Finding a crystal with a chosen volume per atom among crystals of four elements

Aim: a crystal among 12 crystals of four elements with a volume per atom of 11.51 Å³, within 0.50 Å³. Method: PET-OMat-S in UPET, one candidate at a time. The mean atomic mass is already known for each candidate:

```
candidate,structure,mean atomic mass (u)
TiTaAl9Mo,Fmm2,47
CdNiSi2O6,C2/c,32
VW2MoSi8,Cmmm,62
Ga2TlCuTe4,I-42m,115
Sc2Al3InN6,Cm,31
TiTaNb2Rh4,Amm2,103
TaFePb2O6,C2/m,75
InCuAuBi,P3m1,146
NbV2FeO8,C2/m,32
TaSi5SnC5,P3m1,42
Sc2FeCoRh2,C2/m,68
Cu3SbTe2S2,C2,79
```

Among crystals of four elements, a higher mean atomic mass has mostly gone with a larger volume per atom in earlier results. I let this guide my choice.

My first calculation is for Cu3SbTe2S2. It gives 23.79 Å³.

The value is above the target. I move to Sc2Al3InN6, whose mean atomic mass is lower (31 u), and obtain 10.34 Å³.

The last value is too low. I continue with TaSi5SnC5, whose mean atomic mass of 42 u is higher, and get 12.83 Å³.

Too high. The next candidate has a lower mean atomic mass: CdNiSi2O6 (32 u). The result is 11.53 Å³.

That matches the target of 11.51 Å³ within the tolerance, and I stop after four runs.